Biaxial strain in the (001) plane as a control on the mean nearest-neighbour distance of TaNbAl12Mo2 (Pmmm)

We ask at which biaxial strain in the (001) plane the mean nearest-neighbour distance of TaNbAl12Mo2 (Pmmm) reaches 2.7589 Å, within 0.0080 Å, and answer this with PBEsol calculations in VASP. No settings other than -3, -1.5, 0, +1.5 and +3 % were considered in the runs.

A first calculation at 0 % gives a value of 2.6828 Å. The current value is too low, and the physics offers a clear guide here: stretching a crystal usually moves its atoms apart. Following this, the search turns to +1.5 %, where the value is 2.7220 Å. From a linear estimate based on the last two runs, the target should lie near +2.9 %. A run at the nearest available setting, +3 %, gives 2.7591 Å. The value falls within the tolerance, and the search stops here, having used three runs.